## Matching a target band gap among crystals of space group C2/m

Which of 14 crystals of space group C2/m has a band gap of 3.82 eV, within 0.20 eV? The band gap is calculated for one candidate at a time with HSE06 in VASP. The geometries come from an earlier relaxation with r2SCAN.

Known beforehand is the mean atomic mass of every candidate:

```
candidate   mean atomic mass (u)
AlInO3                      38.0
Au3BiS4                    116.0
ZrHfSn2S8                   63.6
BaSbO3                      61.4
Cd8Se5S3                    86.9
AlGa2Ag3O6                  48.8
In2Ge2O7                    44.3
Al3InO6                     29.2
ZrHfN2                      74.4
Sr4TiSnO8                   46.1
In4SiO8                     47.3
Au3BiSe4                   139.5
Au3BiTe4                   163.8
WAs2                       111.2
```

Among crystals of space group C2/m, those with a higher mean atomic mass mostly have a smaller band gap. Earlier results show this. The search uses it.

The search starts with AlGa2Ag3O6, whose band gap is 2.35 eV. The value is too low. So the next pick is AlInO3, whose mean atomic mass is lower, at 38.0 u. It gives 3.86 eV. Its value meets the target of 3.82 eV. This is the crystal that was looked for.